Search among 12 crystals of space group I-4 that contain sulfur for a density of 4.2 g/cm³, tolerance 0.1 g/cm³. Method: PBE in VASP, one candidate per run.

The table lists the known mean atomic mass of each candidate.

```
candidate  mean atomic mass (u)
GaInAg2S4                  66.1
HfSnS4                     70.9
LiIn2CuS4                  53.5
ZnCdBi4S8                  90.7
TiZnCu2S4                  46.1
BeSO4                      17.5
AlGaAu2S4                  77.4
InTlCu2S4                  71.8
AlGaCu2S4                  44.0
VCrS4                      38.5
WSnS4                      71.8
BPS4                       28.3
```

In earlier results for crystals of space group I-4 that contain sulfur, mean atomic mass and density mostly rise together. A higher mean atomic mass points to a higher density. The next candidate is picked on that basis.

InTlCu2S4 is calculated first and gives 5.3 g/cm³. Above target. Next candidate: LiIn2CuS4, whose mean atomic mass is lower at 53.5 u. Result: 4.0 g/cm³. Too low, so we look for a higher mean atomic mass. GaInAg2S4 has 66.1 u. It gives 4.6 g/cm³. Search closed. Based on the results so far and the search rule, the target crystal should have a mean atomic mass between 53.5 u and 66.1 u. No untried candidate falls in that range. The closest result was that of LiIn2CuS4, at 4.0 g/cm³.